# Selecting from crystals of the CsCl type that contain silver by elastic constant C11

We seek, among 9 crystals of the CsCl type that contain silver, a crystal whose elastic constant C11 is 136.58 GPa to within 3.00 GPa. Each candidate is calculated in turn using PBEsol in VASP 6.6.1.

From earlier calculations, the candidates have the following mean nearest-neighbour distance:

```
candidate,mean nearest-neighbour distance (Å)
GdAg,3.127
AgHg,2.904
CuAg,2.632
CoAg,2.605
NaAg,3.024
MgAg,2.843
AgBr,3.024
CdAg,2.867
InAg,2.968
```

For crystals of the CsCl type that contain silver, earlier results indicate that the elastic constant C11 is mostly lower where the mean nearest-neighbour distance is larger. The choice of candidates follows this trend.

1. We begin with AgBr and obtain 95.01 GPa.
2. The result falls short of the target. We therefore choose MgAg, whose mean nearest-neighbour distance is smaller (2.843 Å), and obtain 91.04 GPa.
3. MgAg does not follow the expected trend, and its result lies further from the target. Factors other than the mean nearest-neighbour distance play a part. We continue. Since the value fell short of the target, the next candidate was chosen with a smaller mean nearest-neighbour distance. The calculation for CuAg (2.632 Å) yielded 134.84 GPa.

Since this agrees with the target 136.58 GPa, the crystal sought has been found.